### Which of the crystals that contain tin has the wanted maximum zone-centre phonon frequency without LO shift

Here's a search through 13 crystals that contain tin for a maximum zone-centre phonon frequency without LO shift of 163.31 cm⁻¹ (tolerance 20.00 cm⁻¹). Each maximum zone-centre phonon frequency without LO shift is a MACE-MPA-0 calculation in MACE 0.3.16, done one candidate at a time. For each candidate, the mean atomic mass is already available:

```
candidate            mean atomic mass (u)
Cr3SnP (P-42_1m)                       61
Mg2HfSn2O8 (C2/m)                      46
MgCd2SnO4 (P3m1)                       54
Ba3ZrHfSnO9 (Amm2)                     63
SnC (R3m)                              65
BaSrZrSnO6 (P4_2/m)                    53
Sn2SeS (R-3m)                          87
Zr2TiSnTe8 (P2/m)                     114
AuPdSnBi (P3m1)                       158
Li4CdAu2Sn (R3m)                       82
CuRu2Sn (Heusler)                      96
NbSnPb2O6 (P4/mmm)                     72
Ca2ZrSnO6 (Fm-3m)                      39
```

Looking at earlier results for crystals that contain tin, those with a higher mean atomic mass tend to have a lower maximum zone-centre phonon frequency without LO shift. I used that to pick candidates.

First up: Cr3SnP, with a maximum zone-centre phonon frequency without LO shift of 345.21 cm⁻¹.

Too high. Moving to a higher mean atomic mass, the next candidate is Sn2SeS (87 u), which gives 180.60 cm⁻¹.

This one meets the target of 163.31 cm⁻¹, so the search ends here after two runs.